### Screening crystals of space group R-3m for a target volume per atom

Which of 9 crystals of space group R-3m has a volume per atom of 19.13 Å³, within 0.30 Å³? The volume per atom is calculated for one candidate at a time, with LDA in the unnamed plane-wave code. For each candidate, the known mean atomic mass is shown in the table.

```
candidate  mean atomic mass (u)
Hf3N2                     112.7
NaHF2                      15.5
Ti2HC                      27.2
O                          16.0
SnO2                       50.2
NaLiCl2                    25.2
GeCN2                      28.2
Bi4Se3                    153.3
MoS2                       53.4
```

Earlier results for crystals of space group R-3m show a trend. Those with a higher mean atomic mass mostly have a larger volume per atom. We use this to guide the choice.

First, Ti2HC is calculated. The result is 9.47 Å³.

The result is below the target. The next choice is Hf3N2, with a higher mean atomic mass of 112.7 u. It gives 13.29 Å³.

The value falls short of the target. Bi4Se3, whose mean atomic mass is higher at 153.3 u, is calculated next. It gives 28.80 Å³.

The search ends without a match. From the results so far and the search rule, the wanted crystal should have a mean atomic mass between 112.7 u and 153.3 u. No untried candidate lies in that range. The closest result was that of Hf3N2, at 13.29 Å³.